The task is to find, among 9 crystals that contain arsenic, one with a Fermi velocity of 8.501 ×10⁵ m/s ± 0.200 ×10⁵ m/s. The candidates are calculated one after another with LDA in Elk 10.4.9. The structures were not relaxed with the method used here but were obtained earlier with PBEsol. The search is guided by the mean atomic mass, which is known for all candidates:

```
candidate   structure  mean atomic mass (u)
GaAs        rock salt                  72.3
VAs         NiAs type                  62.9
InSbAsP          Pmm2                  85.6
AlBBiAs          P3m1                  80.4
Li3As      Cu3Au type                  23.9
AlBSbAs          P3m1                  58.6
InAs        rock salt                  94.9
Al2AsP           R-3m                  40.0
GaAs        NiAs type                  72.3
```

Earlier results for crystals that contain arsenic show that those with a higher mean atomic mass mostly have a higher Fermi velocity. This guides the choice of candidates.

We start with Li3As, which gives 4.755 ×10⁵ m/s.

The result is below the target. The next candidate should have a higher mean atomic mass, and AlBSbAs (mean atomic mass 58.6 u) gives 5.266 ×10⁵ m/s.

This is too low, so a crystal with a higher mean atomic mass is taken next: InSbAsP, with 85.6 u. It gives 7.352 ×10⁵ m/s.

The value is too low. Moving to a higher mean atomic mass, we calculate InAs, whose mean atomic mass is 94.9 u, and obtain 8.499 ×10⁵ m/s.

After four runs, InAs is found to meet the target with 8.499 ×10⁵ m/s.